# Reaching a target volume per atom in TaNbN2 (C2/m) by varying the pressure

At which pressure does the volume per atom of TaNbN2 (C2/m) come to 10.740 Å³, within 0.010 Å³? This is determined here by calculations with PBE, carried out in SIESTA. Runs can be performed at 0, 1.5, 3 and 6 GPa, and at no settings in between.

The search begins at 0 GPa, with a result of 10.947 Å³.
At this point the result is too high. It is known that pressure lowers the volume per atom. This points the search toward 1.5 GPa, where the value is 10.894 Å³.
From the last two runs, a linear estimate puts the target at about 5.9 GPa. The closest setting available is 6 GPa, and there the result is 10.740 Å³.
The result lies within the tolerance, and the search is complete after three runs.